Selecting crystals that contain gallium by density

Which of 16 crystals that contain gallium has a density of 4.497 g/cm³, within 0.100 g/cm³? Candidates are calculated one after another with rVV10 in VASP. The table lists the candidates with their known mean atomic masses.

```
candidate,structure,mean atomic mass (u)
AlGaIn2Te4,I-42m,105
ScZnGaO4,R3m,35
MgGa2Se4,R-3m,69
GaInSbN,R3m,80
Ga2TeSe,Pm,87
GaBAs2,P-6m2,58
GaB3As2N2,Pmm2,35
TiGaCl6,R3,41
GaAl3N4,P-43m,26
Ga2B2PN3,Pmm2,29
GaInSe2,Cm,86
GaBSb2,P-6m2,81
AlGaIn2S4,I-42m,57
Ga2O3,C2/m,37
AlGa,P4/mmm,48
GaAgO2,R-3m,52
```

For crystals that contain gallium, earlier results show that the density is mostly higher where the mean atomic mass is higher. This rule guides which candidate comes next.

A first calculation, for GaB3As2N2, yields 3.958 g/cm³. Since the result falls short of the target, AlGa follows, its mean atomic mass being higher at 48 u. The result is 4.538 g/cm³. Here the crystal that was looked for is found, and no further candidates are needed.